### Finding the biaxial strain in the (001) plane at which BaCaF4 (P4/mmm) reaches a target minimum direct gap

For BaCaF4 (P4/mmm), we look for the biaxial strain in the (001) plane that gives a minimum direct gap of 6.87 eV within 0.01 eV. Each run is a calculation with r2SCAN in GPAW. The setup permits calculations at 0, +1, +2 and +3 %, and no other values can be chosen.

A first calculation is made at 0 %. The result is 6.97 eV. An initial value above the target, obtained at the limit of the range, left settings on only one side to try. Next was +1 %: 6.95 eV. The result approached the target but did not reach it. The next run, at +3 %, gives 6.85 eV. Between +1 % and +3 % the value passes the target. The setting +2 % in this interval is tried next and yields 6.91 eV. No available setting meets the tolerance. The target of 6.87 eV falls between the results for the neighbouring settings +2 % and +3 %, and the closest result is that of +3 %, namely 6.85 eV. Linear interpolation between the two places the target at about +2.7 %.

All of the runs discussed so far are collected in the following table, in the order of execution.

| strain (%) | minimum direct gap (eV) |
|---|---|
| 0 | 6.97 |
| 1 | 6.95 |
| 3 | 6.85 |
| 2 | 6.91 |